To find the biaxial strain in the (0001) plane at which Si3Ge3N8 (R3) has a band gap of 3.818 eV (within 0.030 eV), I ran a series of LAK calculations with VASP. The geometries used here come from an earlier relaxation with PBEsol. Keep in mind that the available settings are limited to -1.5, -0.75, 0, +0.75 and +1.5 %.

The search begins at 0 %, which gives 4.001 eV. That is too high, and since a single run does not show which way to go, a second run was made at +1.5 %, giving 3.584 eV. Following a linear estimate based on the last two runs, the target lies near +0.66 %. The nearest available choice, +0.75 %, gives 3.801 eV. The result is within the tolerance, which ends the search after three runs.